To identify which of 9 crystals that contain oxygen had a volume per atom of 14.9 Å³ within 0.4 Å³, the candidates were calculated individually with PBE+U in VASP.

For all candidates, the mean atomic mass was available beforehand. The values are listed below.

```
candidate,structure,mean atomic mass (u)
Mn5In3O14,P31m,38
KCrSi3O8,P-1,23
LiFe3Co2O8,R3m,30
Cr2Cu3Ag8O10,Cm,57
Sr4V2Mn2O9,Fmmm,42
Rb2Fe2Bi2O7,P-3m1,63
Mn2FeMoO6,P1,36
Cs5MnFe2O6,I-42d,66
NbCr3Ag2O8,R-3m,42
```

The choice of candidates was guided by earlier results for crystals that contain oxygen, in which the volume per atom was mostly larger where the mean atomic mass was higher.

The first candidate was Mn5In3O14, whose volume per atom came out as 14.0 Å³. The value lay below the target, so the search moved to a higher mean atomic mass. For Sr4V2Mn2O9, with 42 u, the calculation gave 14.7 Å³. This result identified the crystal that had been sought, after two runs.